Locating a target value of volume per atom among crystals of space group R-3m that contain nitrogen

Which of 14 crystals of space group R-3m that contain nitrogen has a volume per atom of 10.530 Å³ within 0.100 Å³? To answer this, candidates were calculated one after another using PET-MAD-S 1.6 as implemented in UPET. The table below lists the candidates together with their mean atomic mass, which is known in advance.

```
candidate  mean atomic mass (u)
HfGe5N8                    46.7
ZrNbN2                     53.0
ZrAlN2                     36.6
Sc4InN5                    36.5
YScAl2N4                   30.5
Mo3N2                      63.2
Nb5CN4                     53.3
V2N                        38.6
Pb2BrN                    127.1
Hf5SiN8                    73.8
Sc4AlN5                    27.7
Nb3N2                      61.3
HgCN2                      60.2
ZnCdC2N4                   32.2
```

Previous results for crystals of space group R-3m that contain nitrogen show a general tendency for the volume per atom to be larger when the mean atomic mass is higher, and candidates were chosen with this in mind.

The first calculation, for Pb2BrN, yields a volume per atom of 24.026 Å³.

Since the result is too high, a candidate with a lower mean atomic mass was selected, namely YScAl2N4 (30.5 u), which gives 10.566 Å³.

The search thus ends with this crystal, whose value agrees with the target of 10.530 Å³ within the tolerance.